The task is to find the pressure that brings the lattice parameter a of LuYZrTa (Pmm2) to 3.18 Å, within 0.01 Å, with PBEsol calculations in VASP 6.6.1. Calculations are available only at 0, 2, 4 and 8 GPa.

A first calculation at 0 GPa gives 3.21 Å.

The value so far is too high. Since pressure usually shortens the lattice parameters, the next setting is 2 GPa, which gives 3.18 Å.

This falls within the tolerance, which concludes the search.